## On the biaxial strain in the (001) plane at which Ga2AsCl (Pmn2_1) attains a prescribed density

The question is at which biaxial strain in the (001) plane the density of Ga2AsCl (Pmn2_1) reaches 4.038 g/cm³, to within 0.008 g/cm³. Calculations with GPAW at the PBEsol level are used to answer it. Calculations are, however, available only at -2, -1, 0, +1 and +2 %, so the answer must be drawn from these settings alone.

Starting at 0 %, one obtains 3.957 g/cm³. −2 % is the setting taken next. The reasoning is straightforward: the value is at present too low, and stretching a crystal usually lowers its density. At −2 % the calculation gives 4.040 g/cm³. The target of 4.038 g/cm³ is thereby met to within the tolerance, and the search stops here. An interpolation between the calculated points puts the exact value of 4.038 g/cm³ at roughly −1.95 %.